At which pressure would the effective hole mass of WMoS4 (Pmma) come to 0.60 mₑ, within 0.01 mₑ? This was determined by r2SCAN+rVV10 calculations in the unnamed code. The workflow allowed runs at 0, 1, 2, 3 and 4 GPa and at no other settings.

A first calculation was made at 0 GPa. The result was 0.72 mₑ. A value that was too high came from the first run, which had used the setting at the end of the range. The search therefore continued with 2 GPa on the only side left, and this run gave 0.65 mₑ. A linear estimate from the last two runs put the target at about 3.4 GPa, so the next run was made at the nearest available setting, 3 GPa. It gave 0.62 mₑ. A straight line through the last two runs reached the target at about 3.7 GPa. The nearest setting available was 4 GPa, which gave 0.60 mₑ. With the result within the tolerance around the target of 0.60 mₑ, the search was complete after four runs.